Matching a target electron affinity within films that contain zirconium

Among 11 films that contain zirconium, I searched for one with an electron affinity of 1.7 eV, to within 0.1 eV, calculating candidates one by one with HSE06@PBE in GPAW. Before these calculations I relaxed the structures with PBEsol. The band gap of each candidate is known from earlier calculations:

| candidate | crystal structure | film | band gap (eV) |
|---|---|---|---|
| Zr3Hf3S4O8(001) | – | 8 Å, S at the surface | 3.361 |
| Zr3Hf2O10(110) | – | 7 Å, Hf at the surface | 5.248 |
| ZrHfSO3(010) | – | 10 Å, S at the surface | 3.699 |
| ZrHfS4(010) | P2_1/c | 12.5 Å | 1.937 |
| Zr3Hf3Se4O8(001) | – | 8 Å, Se at the surface | 2.638 |
| ZrPtGe(110) | half-Heusler | 10.8 Å | 0.334 |
| Zr2SeO3(100) | – | 10 Å, Se at the surface | 1.685 |
| ZrS2(001) | P2_1/c | 6.2 Å | 2.188 |
| ZrHfO4(001) | P2/c | 7.9 Å | 5.436 |
| ZrNF(001) | P2_1/c | 7.9 Å | 2.387 |
| Zr2Hf3O10(001) | – | 8 Å, Zr at the surface | 4.919 |

In earlier results for films that contain zirconium, the band gap and the electron affinity mostly move in opposite directions, with a larger band gap usually meaning a smaller electron affinity. This guides my choice. For ZrPtGe(110), the first candidate, I get 3.7 eV. Too high, so I move to a larger band gap and pick Zr3Hf3Se4O8(001) (2.638 eV). The result is 4.3 eV. With Zr3Hf3Se4O8(001) the value went the wrong way, contrary to the rule of thumb. The band gap alone does not decide it, and I go on. To bring the value down I go to a larger band gap: ZrHfO4(001) at 5.436 eV gives 1.7 eV. This crystal meets the target within the tolerance, and I stopped after three runs.